The target was a density of states near the Fermi level of 1.631 states/eV per atom for Ti4O5 (I4/m), within 0.020 states/eV per atom, reached by varying the pressure. The calculations used GFN1-xTB in tblite. Runs were possible only at 0, 3, 6 and 12 GPa.

Run 1 was made at 6 GPa and gave 1.763 states/eV per atom. Too high, but one point did not fix the direction. A second run at 0 GPa gave 1.949 states/eV per atom. A linear estimate from the last two runs put the target near 10.3 GPa. The run at 12 GPa, the closest setting available, gave 1.618 states/eV per atom. The tolerance was met at this point, and the search for 1.631 states/eV per atom was complete.

All runs described above are listed below in the order in which they were made.

| pressure (GPa) | DOS within 0.2 eV of the Fermi level (states/eV per atom) |
|---|---|
| 6 | 1.763 |
| 0 | 1.949 |
| 12 | 1.618 |